Choosing the pressure that gives ErGa3 (Cu3Au type) a wanted Fermi velocity

This search concerns ErGa3 (Cu3Au type) and its Fermi velocity. The target is 7.132 ×10⁵ m/s, with a tolerance of 0.030 ×10⁵ m/s. The setting to vary is the pressure, and the runs use AM05+U in VASP. Runs can be carried out at 0, 5, 10 and 15 GPa and at no other settings.

A first calculation at 0 GPa yields 6.457 ×10⁵ m/s.

The first run was made at a setting at one end of the range, and its value was too low, so only settings on one side remain. The next run therefore uses 5 GPa, which gives 7.134 ×10⁵ m/s.

The result falls inside the tolerance. The search is complete.

An interpolation between the runs puts exactly 7.132 ×10⁵ m/s at about 4.99 GPa.